SnSeS (P3m1): biaxial strain in the (0001) plane required for a target strain normal to the plane

The strain normal to the plane of SnSeS (P3m1) is to be brought to -1.1 % (tolerance 0.3 %) by varying the biaxial strain in the (0001) plane. Each run uses SevenNet-0+D3(BJ) in SevenNet. The calculations can be done at -2.4, -1.2, +1.2 and +2.4 % and at no other settings.

At +2.4 % the first run gives -2.4 %. Current value: too low. Since a crystal that is stretched in a plane usually gets thinner across it, the next setting is +1.2 %. Result: -1.3 %. That meets the target -1.1 % within tolerance. Search stopped after two runs.